The task: find, among 10 crystals of space group P-4m2, a crystal whose volume per atom comes within 0.4 Å³ of 22.0 Å³. Quantum ESPRESSO 7.5 computes one candidate after the other with PBE. For each candidate, the table lists the mean atomic mass, which is known beforehand.

| candidate | mean atomic mass (u) |
|---|---|
| ZnCdSe2 | 83.93 |
| RbHfCuN2 | 71.10 |
| AlBAs2 | 46.91 |
| Zr3HfS8 | 59.05 |
| Zr3SiO8 | 35.81 |
| Al2GaInP4 | 45.30 |
| MgCu2Se2 | 61.87 |
| Hg2SeS | 128.05 |
| Al2AsN | 35.72 |
| In2AsN | 79.64 |

Earlier results for crystals of space group P-4m2 show that those with a higher mean atomic mass mostly have a larger volume per atom as well. This trend guides the choice of candidates. For RbHfCuN2, the first candidate, the calculation returns 19.0 Å³. The result falls short. The next candidate, ZnCdSe2, has a higher mean atomic mass of 83.93 u and yields 26.5 Å³. On a straight line, the target sits at a mean atomic mass around 76.23 u. We pick In2AsN, whose mean atomic mass of 79.64 u comes closest, and obtain 22.0 Å³. The result meets the target of 22.0 Å³, so this crystal is the answer.